Locating the strain along [0001] under uniaxial stress that sets the mean nearest-neighbour distance of SiGe5Sn2 (P3m1)

The question was at which strain along [0001] under uniaxial stress the mean nearest-neighbour distance of SiGe5Sn2 (P3m1) comes to 2.4980 Å, within 0.0009 Å. We answered it with PBEsol calculations in GPAW. Only the settings 0, +0.75, +1.5 and +2.25 % can be computed.

The first run, at 0 %, gave 2.4914 Å.
So far the result is too low. It is known that stretching a crystal usually moves its atoms apart. The search therefore moves to +1.5 %. There the value is 2.5038 Å.
Drawing a straight line through the last two results gives about +0.80 % for the target. The closest setting available, +0.75 %, gave 2.4977 Å.
This meets the tolerance. In total, the search required three runs.

The following table summarizes every run in the sequence in which it was carried out.

```
strain (%)  mean nearest-neighbour distance (Å)
0                                        2.4914
1.5                                      2.5038
0.75                                     2.4977
```